Using PBE in GPAW, the band gap was calculated for one candidate at a time, to find which of 10 crystals of 5 elements reaches 2.1 eV, within 0.1 eV.

Previous calculations already provide the formation energy for all candidates. They are collected in the table.

| candidate | formation energy (eV/atom) |
|---|---|
| Ta2PtWSi2Ge2 (Pm) | −0.0558 |
| KNaTaNbO6 (Pmm2) | −2.5763 |
| Na3Sc3Ag6AsP5 (P3) | −0.5543 |
| GaAuGeTe2Se2 (C2) | −0.2452 |
| Y4NbBi2SbO14 (C2/m) | −2.5655 |
| HfTa2NbCo6Ge2 (P3m1) | −0.3714 |
| YScAlInO6 (R3) | −2.8158 |
| CdHgSb2S4Cl2 (Pmn2_1) | −0.4909 |
| KLaHfTiO6 (F-43m) | −3.0478 |
| SrZrTiFeO6 (F-43m) | −2.4390 |

Earlier data on crystals of 5 elements point the way here. Those with a higher formation energy mostly show a smaller band gap. A first calculation for HfTa2NbCo6Ge2 yields a band gap of 0.0 eV. Too low, so we looked for a lower formation energy. The choice is Y4NbBi2SbO14, whose formation energy is −2.5655 eV/atom, and the result is 2.1 eV. This crystal meets the target of 2.1 eV and is the one we wanted. The search took two runs.